Screening single layers that contain sulfur for a target electron affinity

The question is which of 12 single layers that contain sulfur has an electron affinity of 5.26 eV, within 0.05 eV. The electron affinity is calculated for one candidate at a time with r2SCAN in GPAW 26.7.0. Structural relaxation was done separately with r2SCAN+D3(BJ), and the relaxed structures were used as input. Values of band gap known from earlier calculations are listed below for each candidate:

| candidate | band gap (eV) |
|---|---|
| Pt2SnSe4S2 | 1.927 |
| PtSnS4 | 1.448 |
| Hf2SnS6 | 1.453 |
| GeSnS4 | 1.735 |
| SnS2 | 1.972 |
| MnS2 | 0.814 |
| W3MoS8 | 1.884 |
| NbSeSBr2 | 1.482 |
| MoS2 | 1.749 |
| GaS | 2.836 |
| Sn4TeSe4S3 | 1.017 |
| Hf2TeSeS2 | 0.357 |

Earlier results for single layers that contain sulfur indicate that those with a larger band gap mostly have a smaller electron affinity, and the choice was guided by this.

For GaS, taken as the first candidate, 3.66 eV is obtained. This is too low, so a crystal with a smaller band gap is taken next: Sn4TeSe4S3, with a band gap of 1.017 eV. It gives 5.25 eV. This crystal meets the tolerance and is the one that was looked for.